We want the mean nearest-neighbour distance of CdPb4Te5 (C2/m) at 3.0974 Å, within 0.0050 Å, and need the pressure that gets us there. Method: HSE06, program: VASP 6.6.1. The available settings are limited to 0, 1.5, 3, 4.5 and 6 GPa, and the answer must be sought among these.

We started at 0 GPa and got 3.1589 Å. 1.5 GPa is the next setting to try, since the current value is too high and pressure usually brings the atoms closer together. It comes out at 3.1275 Å.

From a straight line through the two latest results, the target should be near 2.9 GPa. At 3 GPa, the closest option, the result is 3.0995 Å. This falls within the tolerance of the target, and the search ends after three runs.